**Finding the pressure that gives WTeS (R3m) a chosen effective hole mass**

Calculations with vdW-DF-cx in SIESTA seek the pressure at which the effective hole mass of WTeS (R3m) equals 0.77 mₑ, within 0.01 mₑ. Calculations are available only at 0, 1, 2 and 4 GPa.

At 4 GPa, the first result is 0.70 mₑ. A result that is too low at an extreme setting leaves settings on one side only. The search therefore continued with 1 GPa. This run gave 0.77 mₑ. This is close enough to the target. The search took two runs in all.